The target is a surface energy of 0.804 J/m², within 0.030 J/m². The candidates are 12 films that contain indium. One candidate at a time is calculated with PBEsol in VASP. Earlier calculations provide the mean nearest-neighbour distance for all candidates. The table gives them.

| candidate | crystal structure | film | mean nearest-neighbour distance (Å) |
|---|---|---|---|
| Al3GaInP5(11-20) | R3m | 3.9 Å | 2.315 |
| Ga2InAs3(010) | Cmc2_1 | 10.6 Å | 2.456 |
| MgGaInO4(11-20) | R3m | 8.4 Å | 1.957 |
| Sc2GaInO6(10-10) | P-3m1 | 5.8 Å | 1.992 |
| ScInCu2O4(010) | C2/m | 8.1 Å | 1.883 |
| InAgSe2(11-20) | R-3m | 3.9 Å | 2.455 |
| In2Au(111) | antifluorite | 3.8 Å | 2.782 |
| InAgO2(11-20) | R-3m | 9.9 Å | 2.067 |
| Ga2InB2P5(100) | I-4m2 | 7.2 Å | 2.136 |
| InAu2Sn(100) | Pmn2_1 | 8.1 Å | 2.788 |
| GaIn2(010) | Fmmm | 11.9 Å | 2.992 |
| InCuSe2(110) | I-42d | 6.1 Å | 2.402 |

The choice of candidate follows a rule for films that contain indium. In earlier results, a larger mean nearest-neighbour distance mostly came with a lower surface energy.

1. The first candidate is ScInCu2O4(010). Its surface energy comes out as 1.033 J/m².
2. This is above the target. The next candidate should have a larger mean nearest-neighbour distance. The choice is Ga2InB2P5(100) (2.136 Å), which gives 0.824 J/m².

This result meets the target of 0.804 J/m². The search ends with this crystal.